# Setting the density of Y2O3 (R-3c) by varying the share of Y replaced by Ti

Calculations with PBE in GPAW are used to find the share of Y replaced by Ti at which the density of Y2O3 (R-3c) equals 4.70 g/cm³ within 0.03 g/cm³. Only the settings 0, 25, 50, 75 and 100 % are available for calculation, and no values in between can be run.

Starting at 25 %, the result is 5.04 g/cm³.

Since the result is too high and a single run says nothing about direction, 50 % is tried next. The result is 5.03 g/cm³.

That moved toward the target without reaching it, so the search goes on to 100 %, which gives 4.52 g/cm³.

A straight line through the last two runs reaches the target at about 82 %. The nearest available setting, 75 %, gives 4.72 g/cm³.

Since the result is within the tolerance, the search ends.